Searching among crystals of two elements for a chosen Debye temperature

Among 10 crystals of two elements, a crystal with a Debye temperature of 454.6 K is sought, with a tolerance of 20.0 K. Each candidate is calculated in turn, using vdW-DF-cx in SIESTA. The mean atomic mass of each candidate is already known and listed below.

\begin{tabular}{lr}
\hline
candidate & mean atomic mass (u) \\
\hline
CdS (P6\_3mc) & 72.23 \\
PbS (rock salt) & 119.63 \\
SnC (zinc blende) & 65.36 \\
MgSe (wurtzite) & 51.64 \\
LuAu (CsCl type) & 185.97 \\
SiC (wurtzite) & 20.05 \\
Cd6Mo (Fm-3m) & 110.06 \\
Rh2Bi (antifluorite) & 138.27 \\
VMn (CsCl type) & 52.94 \\
CoMo2 (Fmmm) & 83.61 \\
\hline
\end{tabular}

Earlier results for crystals of two elements point to a relation between mean atomic mass and Debye temperature. A higher mean atomic mass mostly comes with a lower Debye temperature. The search is guided by this relation. VMn is calculated first. The result is 624.8 K. Since the result lies above the target, a crystal with a higher mean atomic mass is taken next: CoMo2, at 83.61 u, which gives 393.4 K. A straight line through the last two points indicates a mean atomic mass of about 75.50 u, and CdS, whose mean atomic mass of 72.23 u is the nearest among the rest, returns 207.3 K. The result for CdS runs against the expected trend. Thus the mean atomic mass is not the only factor. A result that is too low calls for a lower mean atomic mass. The candidate SnC has 65.36 u. It yields 451.4 K. This crystal is therefore the one that was sought.